### Finding the strain along [0001] under uniaxial stress that gives RbBe2BO3F2 (R32) a chosen volume per atom

The question here is at which strain along [0001] under uniaxial stress the volume per atom of RbBe2BO3F2 (R32) reaches 12.40 Å³, within 0.02 Å³. We answer it with PBEsol calculations in Quantum ESPRESSO 7.5. Keep in mind that calculations can be run only at -3, -2, -1 and 0 %, so the answer has to be one of these settings.

A first run at 0 % yields 12.60 Å³. The result so far is too high, and stretching a crystal usually gives it more volume. On that basis the search continues with −2 %, which returns 12.39 Å³. The result lies within the tolerance, which completes the search after two runs.